# Ge3C (P-4m2): choice of share of Ge replaced by Ga for a target lattice parameter c

PBE calculations in CP2K 2026.2 are used to find the share of Ge replaced by Ga that gives Ge3C (P-4m2) a lattice parameter c of 10.5689 Å. A result within 0.0200 Å counts as a match. The settings that can be computed are 0, 4.17, 8.33 and 16.67 %.

The search starts at 16.67 %. The result there is 10.9570 Å. The search began at the end of the range. That first value was too high. So the remaining settings all lie on one side. Next comes 8.33 %, which gives 10.6939 Å. By a straight line through the last two results, the target lies at about 4.4 %. 4.17 % is the nearest setting that can be used. It gives 10.5815 Å. The search ends here, after three runs. The result is within the tolerance.